At which strain along [110] under uniaxial stress does SiC (zinc blende) reach a mean nearest-neighbour distance of 1.871 Å, within 0.001 Å? We answer this with r2SCAN calculations in GPAW. We can run at -2.4, -1.6, -0.8 and 0 % only.

First, at 0 %: 1.890 Å. Next comes -1.6 %, chosen because stretching a crystal usually moves its atoms apart and the value so far is too high. This run gives 1.877 Å. Linearly, the last two runs point to about -2.34 %. Running at -2.4 %, the nearest available, yields 1.871 Å. Since this falls within the tolerance, no further run is needed.